Target for Cd5TeSe2S2 (I-4m2): mean nearest-neighbour distance of 2.5979 Å, tolerance 0.0007 Å. The setting varied is strain along [001] under uniaxial stress. Calculations use Stillinger-Weber in LAMMPS 22 Jul 2025. Runs are possible only at -4.5, -3, -1.5 and 0 %.

The first calculation, at 0 %, returns 2.5995 Å.

As stretching a crystal usually moves its atoms apart, a value that is too high calls for a step toward -1.5 %. That run gives 2.5959 Å.

-1.5 % and 0 % are adjacent settings whose results enclose 2.5979 Å. Neither is within tolerance, so the search stops without a match. 0 % is nearer, at 2.5995 Å. By linear interpolation the target would be reached at about -0.7 %.